Using PBEsol in SIESTA, we calculate the band gap of candidates from a set of 10 crystals that contain indium, one at a time, until one lies within 0.02 eV of 0.18 eV. The table below lists the mean atomic mass of each candidate, which is already known.

```json
[
  {"candidate": "In2SbP", "structure": "C222", "mean atomic mass (u)": 95.59},
  {"candidate": "GaIn3Sb2N2", "structure": "Pm", "mean atomic mass (u)": 85.71},
  {"candidate": "ScAl2InN4", "structure": "P3m1", "mean atomic mass (u)": 33.72},
  {"candidate": "Ga2InSbAs2", "structure": "P3m1", "mean atomic mass (u)": 87.64},
  {"candidate": "In2CuAgS4", "structure": "I-4", "mean atomic mass (u)": 66.16},
  {"candidate": "InBAsP", "structure": "Pmn2_1", "mean atomic mass (u)": 57.88},
  {"candidate": "Ga6InN7", "structure": "R-3m", "mean atomic mass (u)": 45.09},
  {"candidate": "Li4InAuSn2", "structure": "R-3m", "mean atomic mass (u)": 72.12},
  {"candidate": "AlInCu2O4", "structure": "P-3m1", "mean atomic mass (u)": 41.61},
  {"candidate": "Al2InNi3", "structure": "P-3m1", "mean atomic mass (u)": 57.48}
]
```

For crystals that contain indium, earlier results suggest that the mean atomic mass and the band gap move in opposite directions: a higher mean atomic mass mostly means a smaller band gap. The choice of candidate follows this rule.

1. We start with AlInCu2O4, which gives 0.61 eV.
2. We are above the target. The next crystal, InBAsP, has a higher mean atomic mass (57.88 u) and gives 0.18 eV.

This is the one we were looking for, found after two runs.